For Co3PdB2 (Fmm2), which strain along [001] under uniaxial stress brings the density of states near the Fermi level to 1.166 states/eV per atom? We accept a result within 0.004 states/eV per atom. Calculations are done with RPBE, using SIESTA. These calculations start from structures relaxed with PBEsol. Only -3, -1.5, 0, +1.5 and +3 % can be used as settings.

First run: 0 %. Result: 1.148 states/eV per atom. The value is too low. We do not yet know the direction, so we try −1.5 %. This gives 1.122 states/eV per atom. The last two runs define a straight line. It meets the target at roughly +1.0 %. At +1.5 %, the nearest setting, we get 1.168 states/eV per atom. Close enough. The search stops after three runs.